The volume per atom of ScInN2 (P4/mmm) should come to 12.24 Å³, within 0.01 Å³. The question is which strain along [110] under uniaxial stress achieves this, and r2SCAN calculations in the unnamed code settle it. The calculations could be run only at 0, +1.2, +2.4 and +3.6 %.

The search begins at +2.4 %, which gives 12.18 Å³. So far the value is too low. Physics tells us that stretching a crystal usually gives it more volume. That points the search toward +3.6 %. The run there gives 12.25 Å³. This meets the target closely enough, and the search ends.